**Finding a crystal with a given band gap among crystals that contain cadmium**

We searched 8 crystals that contain cadmium for one with a band gap of 3.05 eV, within 0.06 eV. Each candidate was calculated in turn with HISS+SOC in the unnamed code. Before these calculations, the structures were relaxed with r2SCAN.

For each candidate, the table gives the known mean atomic mass.

\begin{tabular}{lrr}
\hline
candidate & structure & mean atomic mass (u) \\
\hline
Cd2Ge2Sb3P & C2 & 95.79 \\
Mg5CdTe6 & P31m & 83.29 \\
ZnCd2Se3 & P3m1 & 87.85 \\
ZnCd2Te3 & P3m1 & 112.17 \\
ZnCd2Te3 & Cmc2\_1 & 112.17 \\
Mg2ZnCd2Te5 & R3m & 97.68 \\
CdTe & wurtzite & 120.00 \\
Mg3Be2CdTe6 & Cm & 80.75 \\
\hline
\end{tabular}

The choice of candidates followed a trend from earlier results for crystals that contain cadmium. In these, the band gap mostly falls as the mean atomic mass rises. Mg2ZnCd2Te5 was calculated first. It gives 1.97 eV. The result falls short of the target. Mg3Be2CdTe6, with its lower mean atomic mass of 80.75 u, gives 2.99 eV. The result is within the tolerance, so the search ends with this crystal after two runs.